We run the unnamed code with r2SCAN on MoP (WC type) and change the biaxial strain in the (10-10) plane until the volume per atom lands on 14.94 Å³, within 0.04 Å³. We can only run calculations at 0, +1.5, +3 and +4.5 %, so those are the settings we have to work with.

We start at 0 % and get 14.41 Å³. Right now we are too low. Here the physics helps: stretching a crystal usually gives it more volume. That points us to +3 %, which gives 14.97 Å³. That is within the tolerance, so we stop here after two runs. Interpolating between our runs, exactly 14.94 Å³ lies at about +2.84 %.